At which strain along [010] under uniaxial stress does the transverse strain of Fe4Co (Fmmm) come to 0.614 %, within 0.060 %? This was answered with MACE-MPA-0 calculations in MACE. Runs were possible only at -2, -1, +1 and +2 %.

The search started at −1 %, which gave 0.292 %. The last value came out too low. As a crystal that is stretched in one direction usually shrinks across it, the appropriate side was clear, and −2 % produced 0.605 %. This was close enough to 0.614 % to end the search. In total it took two runs.